At which pressure does the minimum direct gap of Si2GeSnO8 (Imm2) reach 3.330 eV, within 0.030 eV? TPSS calculations in VASP 6.6.1 answer this. Calculations are available only at the following settings: 0, 5, 10 and 15 GPa.

A first run is made at 0 GPa. It gives 2.673 eV. A value that is too low at an extreme setting leaves one direction open. The search moves to 10 GPa, which gives 3.119 eV. Drawing a straight line through the last two results puts the target near 14.7 GPa. At 15 GPa, the nearest setting, the value is 3.324 eV. The target of 3.330 eV is thus met within the tolerance, and the search stops here.